We sought the biaxial strain in the (110) plane at which the volume per atom of TiN (rock salt) reaches 9.35 Å³ within 0.01 Å³, using PBEsol calculations in the unnamed code. Calculations are available only at the following settings: -0.5, 0, +0.5 and +1 %.

At 0 %, the calculation gives 9.29 Å³. It is known that stretching a crystal usually gives it more volume. As the value so far was too low, the search moved to +1 %, where the result was 9.42 Å³. Drawing a straight line through the two most recent runs gives an estimate of about +0.46 %. The nearest setting available is +0.5 %, which yields 9.35 Å³. The result is within the tolerance, so no further runs were required.